Share of Si replaced by Bi as a control on the distance to the site's neighbours of TiSi (Pnma)

This section traces a search for the share of Si replaced by Bi at which the distance to the site's neighbours of TiSi (Pnma) equals 2.77 Å, within 0.01 Å, based on MACE-MPA-0 calculations performed in MACE. It should be kept in mind that the calculations were restricted to 0, 6.25, 12.5 and 25 %.

Starting at 6.25 %, the result is 2.74 Å. As the result is too low and the direction of change is not yet known, a second calculation at 0 % follows, giving 2.57 Å. The direction of that step was wrong. Trying 12.5 % on the other side instead, the result is 2.77 Å. That result is close enough to the target, so no further runs are needed. In total the search took three runs.